### Finding the pressure that gives Al3Ga2P5 (I-4m2) a target mean nearest-neighbour distance

This search looks for the pressure that brings the mean nearest-neighbour distance of Al3Ga2P5 (I-4m2) to 2.317 Å, to within 0.002 Å, using SCAN calculations in VASP. Calculations can be performed at 0, 1.5, 3, 4.5 and 6 GPa only.

The first run, at 0 GPa, gives 2.362 Å. 3 GPa is chosen next because the value is too high and pressure usually brings the atoms closer together. The calculation returns 2.338 Å.

From the last two runs, a linear estimate places the target at about 5.6 GPa. At 6 GPa, the nearest setting available, the result is 2.317 Å. This value is close enough to the target, and the search stops here.